Target: a work function of 3.5 eV, within 0.1 eV, for one of 10 films that contain silicon. Calculations are done one at a time with r2SCAN in the unnamed code.

From previous calculations, the mean nearest-neighbour distance of each candidate is listed below.

| candidate | crystal structure | film | mean nearest-neighbour distance (Å) |
|---|---|---|---|
| Ni9Si16Ge2(311) | – | 15 Å, Ge at the surface | 2.29 |
| ThAu2Si2(100) | I4/mmm | 4.3 Å | 2.61 |
| NiSi2(311) | – | 15 Å, Si at the surface | 2.29 |
| TiSi(110) | Pnma | 6.3 Å | 2.43 |
| WMoSi2Ge2(010) | Amm2 | 6.9 Å | 2.53 |
| ThOsSi3(100) | I4mm | 12.6 Å | 2.50 |
| BaPtSi3(100) | I4mm | 11.0 Å | 2.62 |
| Ni9Si16Sn2(311) | – | 15 Å, Sn at the surface | 2.29 |
| Al2Ni9Si16(311) | – | 15 Å, Al at the surface | 2.28 |
| PtSi(110) | Pnma | 9.1 Å | 2.37 |

For films that contain silicon, earlier results link a larger mean nearest-neighbour distance with a smaller work function in most cases. Candidates are picked with this in mind.

1. Run 1 is Ni9Si16Ge2(311). Result: 4.8 eV.
2. The result is above target. Next comes BaPtSi3(100), whose mean nearest-neighbour distance is larger at 2.62 Å, and it gives 3.5 eV.

This is the crystal that was looked for, so the search stops here.